For BN (single layer), find the biaxial strain in its plane that gives an ionisation energy of 5.909 eV, within 0.004 eV. Method PBE, program GPAW 26.7.0. Settings other than 0, +0.75, +1.5 and +2.25 % cannot be run.

Run 1, at 0 %, gives 5.824 eV. Value too low at the extreme setting of the first run. That leaves settings on one side only. Next: +0.75 %, giving 5.854 eV. By a linear estimate the target lies at about +2.12 %. Next run at +2.25 %, the nearest setting: 5.910 eV. This lies within tolerance. No further runs are needed.

Below is every run from this text, in run order.

| strain (%) | ionisation energy (eV) |
|---|---|
| 0 | 5.824 |
| 0.75 | 5.854 |
| 2.25 | 5.910 |